In this section I look for the biaxial strain in the (100) plane that brings the density of LiZrNbAg (Pmm2) to 6.59 g/cm³, within 0.01 g/cm³, with calculations done in the unnamed code at the PBE level. Only the settings -1, 0, +1 and +2 % were available for the runs.

Starting at 0 %, the calculation returns 6.78 g/cm³. It is known that stretching a crystal usually lowers its density. As the current value was too high, this pointed towards +2 %, and that run returned 6.59 g/cm³. This is close enough to the target of 6.59 g/cm³, so the search ended after two runs.